This search asks at which thickness of a film with (110) faces the minimum direct gap of ScAlN2 (P4/mmm) reaches 1.101 eV, within 0.007 eV. LDA calculations in SIESTA 5.4.2 answer it. Runs exist only at the following settings: 6.4, 8.5, 10.7 and 12.8 Å.

We start at 12.8 Å and obtain 1.087 eV. A value that is too low at the outermost setting leaves only one direction open. The search therefore tries 8.5 Å next and obtains 1.167 eV. Since the results at 8.5 Å and 12.8 Å bracket the target, we run at 10.7 Å, which lies in between, and obtain 1.106 eV. This value falls within the tolerance of the target, so the search ends here after three runs.